Picking out one of the crystals of space group I4/mmm that contain antimony by its elastic constant C33

So here's the problem: of 8 crystals of space group I4/mmm that contain antimony, which one has an elastic constant C33 of 69.3 GPa, to within 1.0 GPa? We'll compute the elastic constant C33 one candidate at a time, with PBEsol in the unnamed plane-wave code.

The table below lists the mean nearest-neighbour distance for every candidate, taken from earlier calculations.

| candidate | mean nearest-neighbour distance (Å) |
|---|---|
| Ba8Sb4H2O | 2.901 |
| Ca2Sb | 3.170 |
| SrCaSb | 3.308 |
| InAu4Sn2Sb | 2.802 |
| K5Ba2Sb3 | 3.576 |
| Ca4Sb2O | 2.655 |
| Ba2Sb | 3.518 |
| Al3Sb | 2.927 |

The choice is guided by earlier results for crystals of space group I4/mmm that contain antimony, in which a larger mean nearest-neighbour distance mostly came with a lower elastic constant C33.

Let's begin with SrCaSb. Its elastic constant C33 is 84.7 GPa. Too high. We go to a larger mean nearest-neighbour distance and take Ba2Sb, whose mean nearest-neighbour distance is 3.518 Å. That gives 69.0 GPa. This is close enough to the target of 69.3 GPa, so the search can stop with this crystal.